### The transverse speed of sound of ZrN (rock salt) as a function of pressure

This section determines the pressure at which the transverse speed of sound of ZrN (rock salt) reaches 4.382 km/s, within 0.006 km/s. The answer is obtained from PET-OMAD-S calculations in UPET 0.3.1. The available runs are restricted to the settings 0, 2.5, 5 and 10 GPa.

A first calculation at 0 GPa gives 4.251 km/s. Because the initial run was made at the extreme setting and its value was too low, the search could continue in one direction only. At 5 GPa the value is 4.354 km/s.

Since the last step did not go far enough, the setting is advanced to 10 GPa, which yields 4.380 km/s. With this result the target of 4.382 km/s is met within the tolerance, and the search ends.

The following table summarises every run in the order in which it was carried out.

| pressure (GPa) | transverse speed of sound (km/s) |
|---|---|
| 0 | 4.251 |
| 5 | 4.354 |
| 10 | 4.380 |